For ZnTe (zinc blende), the band gap depends on the pressure. Using LDA in GPAW, we search for the pressure that gives 1.343 eV, within 0.008 eV. Consider only 0, 0.5, 1, 1.5 and 2 GPa, since runs at any other setting are not possible here.

Start with 2 GPa. The result is 1.512 eV. At the outermost setting the value is too high. The remaining candidates all lie on one side, and the next is 1 GPa. This run gives 1.430 eV. A linear estimate based on the last two runs gives about -0.06 GPa. At 0 GPa, the nearest available setting, the result is 1.345 eV. This lies within the tolerance, and the search ends.